The aim is to find the strain along [010] under uniaxial stress at which ZnCdTeSe (Pmm2) has a transverse strain of 0.35 %, to within 0.07 %. Calculations use PBE+D4 in CP2K 2026.2. Runs are possible only at -2, -1, +1 and +2 %.

First run: +2 %, giving -0.66 %. So far the value is too low. We know that a crystal that is stretched in one direction usually shrinks across it. The search therefore moves to +1 % and obtains -0.33 %.

Drawing a straight line through the last two results gives about -1.1 %. At -1 %, the nearest setting, the result is 0.33 %. The result meets the target of 0.35 % within the tolerance. The search ends after three runs.